FeW (Cmmm): choice of pressure for a target lattice parameter c

For FeW (Cmmm), the pressure is varied until the lattice parameter c comes within 0.0050 Å of 4.0092 Å. All runs use PBEsol in VASP 6.6.1. The choice of setting is limited to 0, 5, 10 and 15 GPa.

The first run, at 0 GPa, gives 4.0797 Å. The value so far is too high. It is known that pressure usually shortens the lattice parameters. The next setting is therefore 5 GPa. It gives 4.0439 Å. A linear estimate from the last two runs puts the target near 9.8 GPa. The run is made at 10 GPa, the closest available setting. The result is 4.0102 Å. That is within the allowed distance from 4.0092 Å. The search is complete.